# Adjusting pressure to reach a target density for Os (hcp)

At which pressure does the density of Os (hcp) equal 23.44 g/cm³, within 0.03 g/cm³? LDA calculations in Quantum ESPRESSO 7.5 are used to answer this. Runs are available at 0, 2.5, 5 and 7.5 GPa and at no intermediate or further settings.

Starting at 0 GPa, the calculated value is 23.12 g/cm³. So far the result is too low. From physics, pressure raises the density. Accordingly, 2.5 GPa was run next, and it gave 23.25 g/cm³. From the last two runs, a linear estimate gives roughly 6.2 GPa. The next run is therefore at 5 GPa, the nearest possible setting, and gives 23.37 g/cm³. A linear estimate from the last two results gives about 6.5 GPa. The closest setting that can be used is 7.5 GPa, and it gives 23.50 g/cm³. Neither 5 GPa nor 7.5 GPa gives a result within the tolerance, although 23.44 g/cm³ lies between the two, and no setting lies between them. Of the two, 7.5 GPa is closer, with 23.50 g/cm³. A linear estimate puts the target at about 6.3 GPa.